# Finding the shear strain between [100] and [010] that gives CoPdSi2 (P2_1/m) the wanted mean nearest-neighbour distance

We want to find the shear strain between [100] and [010] at which CoPdSi2 (P2_1/m) has a mean nearest-neighbour distance of 2.3181 Å, give or take 0.0007 Å. To find it, we run PBE in VASP 6.6.1. We can only run the calculation at a fixed set of settings, namely 0, +1.2, +2.4 and +3.6 %.

So first we try +2.4 %. That gives 2.3205 Å. That's over the target, and a single run doesn't show the direction. So we try +1.2 %, and that gives 2.3241 Å. If we draw a straight line through the last two runs, it reaches the target at about +3.2 %. The nearest setting we can use is +3.6 %, and that gives 2.3168 Å. The search ends without a match. Settings +2.4 % and +3.6 % are neighbours, and the target of 2.3181 Å lies between their results, but neither result is within the tolerance. The closer of the two is +3.6 %, at 2.3168 Å. Drawing a straight line between the two results, the target would be reached at about +3.2 %.

The runs from the steps above are collected in the table below, in order.

| strain (%) | mean nearest-neighbour distance (Å) |
|---|---|
| 2.4 | 2.3205 |
| 1.2 | 2.3241 |
| 3.6 | 2.3168 |